At which strain along [11-20] under uniaxial stress does the volume per atom of Se (P3_221) reach 26.737 Å³, within 0.010 Å³? Calculations with r2SCAN+D3(BJ) in VASP 6.6.1 answer this. The choice is limited to -2.25, -1.5, -0.75 and 0 %, since runs are possible only there.

At 0 %, the first run gives 27.016 Å³.

-0.75 % comes next and gives 26.923 Å³. It was chosen because the value so far is too high and stretching a crystal usually gives it more volume.

The last two runs, joined by a straight line, point to about -2.25 %. At -2.25 %, the nearest available setting, the value is 26.743 Å³.

This meets the target of 26.737 Å³ within the tolerance after three runs.